# ZrTiO4 (I-4m2): choosing the biaxial strain in the (001) plane to reach a given band gap

To find the biaxial strain in the (001) plane that gives ZrTiO4 (I-4m2) a band gap of 2.54 eV within 0.01 eV, I ran a series of r2SCAN calculations with the unnamed code. Only a fixed set of settings could be run, namely -1, 0, +1 and +2 %.

The starting point was 0 %, where the value came out as 2.62 eV. The result lay above the target, and with only one run the direction was unclear. A run at −1 % gave 2.71 eV. From a straight line through the previous two runs, I estimated about +0.9 %. The nearest setting available was +1 %, where the value came out as 2.53 eV. This falls within the tolerance, and the search was complete.

The runs described above are listed below in the order in which I carried them out.

| strain (%) | band gap (eV) |
|---|---|
| 0 | 2.62 |
| −1 | 2.71 |
| 1 | 2.53 |